Determination of the thickness of a film with (010) faces at which CoNiSi2 (Pmc2_1) attains a specified density of states near the Fermi level

For CoNiSi2 (Pmc2_1), runs with PBEsol in the unnamed code were used to locate the thickness of a film with (010) faces that gives a density of states near the Fermi level of 0.40 states/eV per atom ± 0.01 states/eV per atom. Results exist for the settings 5.7, 11.5, 17.2 and 23 Å only. Intermediate settings were not computed.

The run at 17.2 Å, the first of the series, gives 0.42 states/eV per atom. The value is higher than required. A second run, at 5.7 Å, is needed to see which way it changes, and it gives 0.74 states/eV per atom.

As the previous step increased the distance from the target, the next run is at 23 Å, on the opposite side. It yields 0.39 states/eV per atom. This value lies within the tolerance of the target, and the search stops after three runs.